The question for MnFe2 (Fmmm) is at which biaxial strain in the (001) plane its maximum atomic spin moment reaches 2.020 μB, within 0.007 μB. We are answering it with PBEsol calculations in Quantum ESPRESSO 7.5. Runs are only possible at -4.5, -3, -1.5 and 0 %.

At 0 %, the starting point, the result is 2.153 μB. A value that is too high from the very end of the range narrows things down to one side. Our next run therefore used -1.5 %, and it returned 2.103 μB.

From the last two points, a straight line hits the target at roughly -4.0 %. The closest setting on offer is -4.5 %, with a result of 2.021 μB. At -4.5 % we get 2.021 μB, close enough to 2.020 μB, and the search ends after three runs.